Our question is at what thickness of a film with (10-10) faces the minimum direct gap of AlN (wurtzite) reaches 3.07 eV, allowing a tolerance of 0.01 eV. To answer it, we run calculations with SCAN in VASP. It is important to know that the atomic positions and cell shapes came from an earlier relaxation with PBEsol. Only 8.1, 10.8, 13.5 and 16.2 Å are available as settings for the runs, and any answer must be chosen from among them.

A first run at 16.2 Å gives us 3.31 eV.

Since the first run sat at the edge of the available settings and its value was too high, all remaining candidates lie on one side. Of these, 10.8 Å comes next, and it gives 3.18 eV.

The value moved toward the target without reaching it, so we take a further step to 8.1 Å. The result is 3.07 eV.

This is close enough to 3.07 eV to count as a match, so no further runs are needed. In total we made three runs.